Task: find the pressure at which the mean nearest-neighbour distance of CsPt2Se3 (R-3m) reaches 2.6040 Å within 0.0040 Å, using PBE calculations in GPAW. The available settings are 0, 2, 4 and 6 GPa, and no others.

The first run, at 0 GPa, gives 2.6763 Å. The current value is too high. As pressure usually brings the atoms closer together, 4 GPa is the setting to try next. It gives 2.6228 Å.

The last two runs, joined by a straight line, point to about 5.4 GPa. At 6 GPa, the closest available, the result is 2.6031 Å. This is within the tolerance of the target, so the search ends.